Objective: a shear modulus of 35.3 GPa ± 0.8 GPa for In3AsP2 (Cm), reached by adjusting the share of In replaced by Al. Method: MACE-MPA-0, run in MACE. Calculations are restricted to the settings 0, 33.3, 66.7, 83.3 and 100 %.

Starting at 100 %, the result is 41.3 GPa. Setting 66.7 % was chosen next. The first run, at the end of the available range, had given a value above the target, which leaves only settings on one side. The run with 66.7 % gives 35.8 GPa. The search ends here, since the result is close enough to the target. Total: two runs.